## Finding the pressure at which HfTiPb2O6 (P4/mmm) reaches a set density

At which pressure does the density of HfTiPb2O6 (P4/mmm) reach 9.21 g/cm³, within 0.02 g/cm³? PBE calculations in VASP answer this. Calculations are available only at 0, 2, 4 and 8 GPa.

At 0 GPa, the first run yields 9.09 g/cm³. The current value is too low, and pressure raises the density. This points to 2 GPa as the next setting. It gives 9.20 g/cm³. The result lies close enough to 9.21 g/cm³, within the tolerance, and the search is complete.